Among 12 crystals that contain titanium, one with a density of 7.5 g/cm³, within 0.2 g/cm³, was sought. Candidates were calculated one after another with PBEsol in VASP 6.6.1.

The mean atomic mass of each candidate was already known and is listed below.

\begin{tabular}{lrr}
\hline
candidate & structure & mean atomic mass (u) \\
\hline
TiMoGe & I4/mmm & 72 \\
Hf2Ti3NbN6 & C2/m & 56 \\
Ti3SiC2 & P6\_3/mmc & 33 \\
TiTa2CN2 & P-3m1 & 75 \\
TiGe2SnO6 & P4mm & 41 \\
Ti2Ta2Si3Ge & Pmm2 & 77 \\
TiCu2Mo & P4mm & 68 \\
TiCrSb2 & P-3m1 & 86 \\
Y4Hf3TiO14 & R-3m & 53 \\
ZrHf2TiS8 & I-4 & 63 \\
TiMoC2 & Pmm2 & 42 \\
TiTaSi2 & Cmmm & 71 \\
\hline
\end{tabular}

Earlier data on crystals that contain titanium linked a higher mean atomic mass with a higher density in most cases. This relation, limited to crystals that contain titanium, directed the search.

1. The first candidate was ZrHf2TiS8, with a calculated density of 5.3 g/cm³.
2. The result lay below the target. The next candidate, Ti2Ta2Si3Ge, had a higher mean atomic mass (77 u) and gave 8.3 g/cm³.
3. A linear estimate from the last two results placed the target near a mean atomic mass of 73 u. The closest candidate left was TiMoGe, at 72 u, which gave 7.6 g/cm³.

This was the crystal sought, and the search for 7.5 g/cm³ ended after three runs.